To find which of 10 crystals of space group Pm-3m that contain chlorine reaches a linear thermal expansion coefficient at 300 K of 23.4 ×10⁻⁶/K, to within 0.9 ×10⁻⁶/K, the candidates go through PBEsol calculations in Quantum ESPRESSO one at a time.

Earlier calculations give the formation energy of each candidate, as listed below.

| candidate | formation energy (eV/atom) |
|---|---|
| CsK3Cl4 | −1.97 |
| Ba3SrCl8 | −2.62 |
| Rb4ICl3 | −1.87 |
| Rb4Br3Cl | −1.89 |
| K4HCl3 | −1.54 |
| K4ICl3 | −1.86 |
| BaSr3Cl8 | −2.59 |
| Rb4BrCl3 | −1.96 |
| K4H3Cl | −0.64 |
| Na4ICl3 | −1.69 |

Within crystals of space group Pm-3m that contain chlorine, earlier results link a higher formation energy to a larger linear thermal expansion coefficient at 300 K in most cases. That link steers the choice. The first candidate is Ba3SrCl8, with a linear thermal expansion coefficient at 300 K of 21.7 ×10⁻⁶/K. That is too low, so the next candidate should have a higher formation energy: BaSr3Cl8, at −2.59 eV/atom. It gives 23.0 ×10⁻⁶/K. That matches the target of 23.4 ×10⁻⁶/K within the tolerance, so the search ends with this crystal.